The band gap of Ta2O5 (Pmmn) depends on the biaxial strain in the (001) plane. The setting at which it reaches 2.411 eV, within 0.010 eV, is located here by calculations with PBE in VASP. Calculations can be performed only at the following settings: -1.5, -1, -0.5 and 0 %.

A first calculation at 0 % yields 2.256 eV.

A value that is too low at the extreme setting used first confines the search to one side. Accordingly, the next run is made at −0.5 % and gives 2.330 eV.

A straight line through the last two runs reaches the target at about −1.05 %. The nearest available setting is −1 %, which gives 2.416 eV.

It agrees with the target of 2.411 eV within the tolerance, which concludes the search.

For reference, every run is collected below in the order of execution.

```
strain (%)  band gap (eV)
0                   2.256
−0.5                2.330
−1                  2.416
```